Using vdW-DF in SIESTA, the pressure is varied until the band gap of H5C5N3O (P-1) lies within 0.03 eV of 1.88 eV. Structures used here come from an earlier relaxation with r2SCAN+D3(BJ). Runs are possible at 0, 2, 4, 6 and 8 GPa only, so the answer has to be one of these settings.

The search begins at 4 GPa, with a result of 1.98 eV. Since the value is above the target and a single run gives no direction, a second run follows at 0 GPa, giving 2.29 eV. According to a straight line through the two latest runs, the target should be met near 5.3 GPa. The nearest setting, 6 GPa, gives 1.87 eV. With this value inside the tolerance, the search stops after three runs.